At what share of Sb replaced by Bi does ScSb (rock salt) have a longitudinal speed of sound of 4.3 km/s, to within 0.1 km/s? I find out with calculations in UPET 0.3.1, using PET-OMAD-S. Only the settings 0, 25, 50, 75 and 100 % are open to calculation.

A first calculation at 0 % yields 4.5 km/s. I began at an extreme setting, and the value came out too high. That leaves the settings on a single side, and of these I take 50 % next. The result is 4.1 km/s. From the last two runs, a straight line points to about 25 %. At 25 %, the nearest available setting, the result is 4.3 km/s. With this value inside the tolerance, the search is complete after three runs.